Screening crystals of three elements for a wanted value of the formation energy

The formation energy is to be calculated with MACE-MPA-0+D3(BJ) in MACE, one crystal at a time, until one of 13 crystals of three elements is found with a value of -1.718 eV/atom, within 0.100 eV/atom.

The following values of volume per atom come from earlier calculations on the candidates.

| candidate | volume per atom (Å³) |
|---|---|
| Ce3HfO8 (P4/mmm) | 12.7 |
| TiSiO4 (Cmmm) | 9.1 |
| NbCuO3 (R-3) | 11.6 |
| Al2AsP (R3m) | 21.4 |
| Al5InSb6 (P3m1) | 29.8 |
| YScO3 (C2/m) | 12.4 |
| GdGa3O6 (Cm) | 12.3 |
| MgGeO3 (Cmcm) | 9.2 |
| BaTiO3 (P4mm) | 13.0 |
| NaYSe2 (R-3m) | 24.9 |
| BaGeO3 (R32) | 14.6 |
| Cs2RbI3 (I4/mmm) | 53.3 |
| SnPbI6 (R3) | 41.5 |

Among crystals of three elements, a larger volume per atom has mostly gone together with a higher formation energy in earlier results. The search uses this as a guide.

The first candidate is SnPbI6, with a formation energy of -0.782 eV/atom. The result lies above the target, which points to a smaller volume per atom. The next candidate is Al5InSb6, with 29.8 Å³, and it gives -0.069 eV/atom. The rule of thumb fails for Al5InSb6, whose result moved away from the target. The volume per atom is not all that counts, and further candidates are tried. Because the last result exceeds the target, MgGeO3 is taken next for its smaller volume per atom of 9.2 Å³. Its result is -2.259 eV/atom. Joining the last two results by a straight line gives a volume per atom of roughly 14.3 Å³ for the target. The nearest candidate left is BaGeO3 (14.6 Å³), and it gives -2.061 eV/atom. The straight line through the two latest results reaches the target at a volume per atom near 24.0 Å³, so NaYSe2, at 24.9 Å³ the nearest remaining choice, is calculated next. It gives -1.783 eV/atom. With this the search is complete. This crystal meets the target of -1.718 eV/atom within the tolerance.